This search concerns Nb (bcc). We want its mean nearest-neighbour distance to come to 2.82 Å, within 0.01 Å, by choosing the thickness of a film with (110) faces. Each setting is calculated with EAM in LAMMPS 22 Jul 2025. The runs are limited to 4.6, 9.2, 13.9 and 18.5 Å.

We begin with 9.2 Å. This gives 2.77 Å.

The value is too low. To find the direction, we try 18.5 Å. This gives 2.82 Å.

The result agrees with 2.82 Å within the tolerance. The search ends after two runs.